The task is to find which of 9 elemental crystals reaches a Young's modulus of 29.40 GPa ±5.00 GPa. Candidates are run one by one with SevenNet-0 in SevenNet 0.13.0.

Here are the candidates with their volume per atom, taken from earlier calculations:

| candidate | structure | volume per atom (Å³) |
|---|---|---|
| Sb | bcc | 27.09 |
| Ta | bcc | 18.30 |
| Pt | hcp | 15.74 |
| Zr | fcc | 23.48 |
| Pd | hcp | 15.47 |
| Ge | diamond | 23.77 |
| Ir | fcc | 14.58 |
| Pt | fcc | 15.75 |
| Co | hcp | 10.78 |

For elemental crystals, previous calculations show volume per atom and Young's modulus mostly moving in opposite directions: a larger volume per atom, a lower Young's modulus. The choice follows from that.

I started with Pd. Its Young's modulus comes out as 120.30 GPa.

Too high. A larger volume per atom should help, so Zr (23.48 Å³) comes next and yields 5.25 GPa.

As the value fell short of the target, Pt (fcc), whose volume per atom is smaller at 15.75 Å³, was calculated next and gave 132.83 GPa.

Since the value is too high, the next candidate is Ta, whose volume per atom is larger (18.30 Å³). Result: 31.84 GPa.

That is the one, so no further candidates need to be checked.